The question here concerns Mg4SiGeO8 (P3m1): for what biaxial strain in the (0001) plane is its volume per atom equal to 11.629 Å³, within 0.040 Å³? I address it with rigid-ion Morse, as implemented in LAMMPS. The available data are limited to the settings -1.5, 0, +1.5 and +3 %.

I started the search at 0 %, where the value comes out as 11.096 Å³. The value so far is too low. Since stretching a crystal usually gives it more volume, I move to +1.5 %, which gives 11.361 Å³. A straight line through the last two runs reaches the target at about +3.0 %. The nearest available setting is +3 %, and there I obtain 11.630 Å³. The result falls within the tolerance, and three runs were enough to reach it.